The biaxial strain in the (111) plane at which the minimum optical phonon frequency of TiCoSb (half-Heusler) reaches 235 cm⁻¹, within 1 cm⁻¹, is sought by calculations with PBE in VASP. Calculations are available for -2.4, -1.2, 0, +1.2 and +2.4 % only.

A first run at 0 % gives 227 cm⁻¹.

The value is too low. Since one run does not show which way to go, a second run is made at +2.4 %, giving 214 cm⁻¹.

The target is estimated at about −1.5 % by a straight line through the last two points. A run at −1.2 %, the nearest available setting, gives 231 cm⁻¹.

From the last two runs, a straight line suggests about −2.0 %. The closest setting available is −2.4 %, which yields 235 cm⁻¹.

The target is thus met within the tolerance after four runs.